The question here is which of 12 crystals that contain titanium has a maximum zone-centre phonon frequency without LO shift of 286 cm⁻¹, within 30 cm⁻¹. The maximum zone-centre phonon frequency without LO shift is calculated one candidate at a time with PET-OMAD-S in UPET 0.3.1.

For every candidate, the mean atomic mass is already available, as shown below.

| candidate | mean atomic mass (u) |
|---|---|
| TiSiN (I-4m2) | 30.0 |
| Ti6CN5 (C2/m) | 30.8 |
| TiAlC2 (R-3m) | 24.7 |
| SrTiB4C4 (P4/m) | 22.7 |
| TiWSi4 (Cmme) | 57.3 |
| Ti2Ru3MoSi3 (Amm2) | 64.3 |
| TiAl3 (I4/mmm) | 32.2 |
| ZrTiMo2Si8 (Pm) | 46.3 |
| Ti3PtGe4 (Pm) | 78.7 |
| TiTa2WSi4 (Pmm2) | 88.2 |
| TiTa2Al (P4/mmm) | 109.2 |
| TiB12C2 (R-3m) | 13.4 |

Among crystals that contain titanium, the maximum zone-centre phonon frequency without LO shift has mostly been found to decrease as the mean atomic mass becomes higher in earlier results, so this helped decide which candidate to try next.

1. TiB12C2 is calculated first, with a result of 1083 cm⁻¹.
2. This is too high, so the next candidate has a higher mean atomic mass: TiTa2WSi4, with 88.2 u. It gives 421 cm⁻¹.
3. A straight line through the two latest results points to a mean atomic mass near 103.5 u. The remaining candidate closest to this is TiTa2Al (109.2 u). The calculation yields 294 cm⁻¹.

The result is within the tolerance, which means this crystal is the answer, found after three runs.